**Searching crystals that contain sulfur for a given density**

Which of 15 crystals that contain sulfur has a density of 7.390 g/cm³, within 0.200 g/cm³? This is answered by calculating the density of one candidate at a time, with PET-MAD-S 1.6 in UPET 0.3.1.

The search uses the mean atomic mass of each candidate, already known and given in this table.

| candidate | structure | mean atomic mass (u) |
|---|---|---|
| Zn2Hg2TeSe2S | P3m1 | 106.19 |
| Hg3Pb2S5 | I-4m2 | 117.65 |
| Hg4SeS3 | P3m1 | 122.19 |
| FeAsS | P2_1/c | 54.28 |
| Hg4TeSe2S | Pm | 140.00 |
| Pb3SeS2 | Immm | 127.45 |
| B2CS | R3m | 16.42 |
| CdCu2SnSe2S2 | Fmm2 | 72.53 |
| TiCu4GeSe3S3 | Cm | 58.98 |
| Mg2Zn3Se2S3 | R3m | 49.89 |
| Mg5Te4S | I4/mmm | 66.40 |
| Zr2S | CdI2 type | 71.50 |
| Ag2GePbS4 | I-4 | 77.98 |
| TiS | WC type | 39.96 |
| Zn8Te3Se3S2 | Pm | 75.43 |

Among crystals that contain sulfur, earlier results suggest that a higher mean atomic mass mostly goes with a higher density. The search uses this to choose the next candidate.

First, Ag2GePbS4 is calculated. Its density is 5.122 g/cm³.

Too low, so the next choice is Hg4TeSe2S, whose mean atomic mass is higher (140.00 u). The result is 7.693 g/cm³.

By a linear estimate from the last two results, the target corresponds to a mean atomic mass near 132.69 u. The closest remaining candidate is Pb3SeS2 (127.45 u), which yields 7.644 g/cm³.

Too high, so the next choice is Hg4SeS3, whose mean atomic mass is lower (122.19 u). The result is 7.507 g/cm³.

This crystal meets the target of 7.390 g/cm³, which ends the search.